For MgCN2 (R-3m), the share of Mg replaced by Zn is sought that yields a refractive index of 2.155, with a tolerance of 0.030. Answers are obtained from PBEsol calculations carried out with the unnamed code. The set of settings at which runs were possible comprises 0, 33.3, 66.7 and 100 % and no others.

The first run, at 33.3 %, gives 1.975. The result falls short of the target. As the direction of the dependence is not yet known, a further run at 66.7 % is performed, yielding 2.107. The direction was right but the step too small. A run at 100 %, further along, gives 2.241. No available setting meets the target of 2.155 within the tolerance. The adjacent settings 66.7 % and 100 % bracket it, and the nearer result is that of 66.7 %, namely 2.107. A straight line between the two results would reach the target near 79 %.